Effect of strain along [1-100] under uniaxial stress on the volume per atom of Si5SnC6 (R3)

At which strain along [1-100] under uniaxial stress does the volume per atom of Si5SnC6 (R3) equal 11.34 Å³, within 0.01 Å³? The question is answered by PET-OMat-S calculations in UPET 0.3.1. Results may be obtained at -2.25, -1.5, -0.75 and 0 %, but not at intermediate or other settings.

The search begins at 0 %, where the result is 11.36 Å³.

At this stage the result was too high. It is known that stretching a crystal usually gives it more volume. Accordingly, the search moved to −1.5 %, where the calculated value was 11.24 Å³.

The target is enclosed by the runs at −1.5 % and 0 %. The setting −0.75 % lies between them and gives 11.30 Å³.

No setting was found. The results for −0.75 % and 0 % enclose the target of 11.34 Å³ without either lying within the tolerance. A straight line between them meets the target at about −0.25 %. Of the two, 0 % gives the nearer value, 11.36 Å³.